The aim here is to find the biaxial strain in the (0001) plane at which the density of YGa4InN6 (P3m1) reaches 5.88 g/cm³ within 0.01 g/cm³, using PET-OMat-S calculations in UPET. Runs are available at -1.5, -1, -0.5 and 0 % and at no other settings, which means the setting in question can only be one of these.

The search begins at 0 %, where the result is 5.79 g/cm³.

It is known that stretching a crystal usually lowers its density. With the current value too low, this pointed the search toward -0.5 %, and the run there gave 5.83 g/cm³.

Drawing a straight line through the two most recent points puts the target at roughly -1.12 %, and the run at -1 %, the nearest available setting, yields 5.88 g/cm³.

This lies within the tolerance, so the search ends here after three runs.

The following table gathers these runs, ordered as they were performed.

```
strain (%),density (g/cm³)
0,5.79
-0.5,5.83
-1,5.88
```